For LiNbO2 (P6_3/mmc), the minimum direct gap is to be brought to 1.57 eV, within 0.01 eV, by choice of strain along [11-20] under uniaxial stress. Each run is a calculation with LDA in PySCF 2.15.1. The crystal structures had been relaxed with r2SCAN beforehand. Only the following settings are available for calculation: -3, -2, -1 and 0 %.

At -2 %, the first run yields 1.51 eV. The value is too low, and the direction is not yet known. A second run at -3 % gives 1.46 eV.

From the last two runs, a straight line puts the target near -0.8 %. Taking the closest setting, -1 %, gives 1.57 eV. With 1.57 eV at -1 %, the condition is fulfilled after three runs.